Searching crystals of space group R-3 for a wanted volume per atom

The target was a volume per atom of 16.3 Å³, within 0.3 Å³. The candidates were 9 crystals of space group R-3. I calculated one at a time, with CHGNet 0.3.0 in the chgnet package.

Here are the candidates with their known mean atomic masses:

| candidate | mean atomic mass (u) |
|---|---|
| HfNiO3 | 57 |
| La2FeBiO6 | 64 |
| La2MnGaO6 | 50 |
| Na2NbOsO6 | 43 |
| Ba3WO6 | 69 |
| Ba2TaBiO6 | 76 |
| In2S3 | 65 |
| MnFeBi2O6 | 62 |
| Sc2O3 | 28 |

The choice follows a trend seen for crystals of space group R-3: where the mean atomic mass is higher, the volume per atom is mostly larger too.

1. First up was MnFeBi2O6. The result was 12.6 Å³.
2. The value was too low, so the next candidate needed a higher mean atomic mass. Ba2TaBiO6 has 76 u. Its result was 16.3 Å³.

This one fits, so I stopped here.